### Which of the crystals of space group Cm has the wanted volume per atom

Which of 14 crystals of space group Cm comes to a volume per atom of 34.29 Å³, give or take 0.90 Å³? To find out, PBE calculations in VASP are run for one candidate at a time.

For each candidate, the table gives the mean atomic mass, which is known in advance.

| candidate | mean atomic mass (u) |
|---|---|
| GaIn5Sb5As | 110.6 |
| LaY2ScO6 | 45.8 |
| Sr2Sn2As3Cl3 | 74.4 |
| Mg2ZnCdCu2O6 | 37.5 |
| TaNbP2 | 84.0 |
| Si2Ge3Sn | 65.5 |
| B2AsN | 27.6 |
| BiSbTe2Se | 133.0 |
| CdPb4Te2Se3 | 143.3 |
| SrSiGe2S5 | 46.8 |
| Ge4SN4O | 39.5 |
| MgCo5O6 | 34.6 |
| In5Sb2As2P | 99.8 |
| Y2Sc3InSb6 | 96.5 |

Earlier results for crystals of space group Cm show that those with a higher mean atomic mass mostly have a larger volume per atom, and this guides the choice of candidates.

Starting with Ge4SN4O, the calculation gives 15.04 Å³.

As the result is too low, the search moves to a higher mean atomic mass and takes BiSbTe2Se (133.0 u), which comes out at 33.70 Å³.

This meets the target of 34.29 Å³ within the tolerance, so this crystal is the match, after two runs.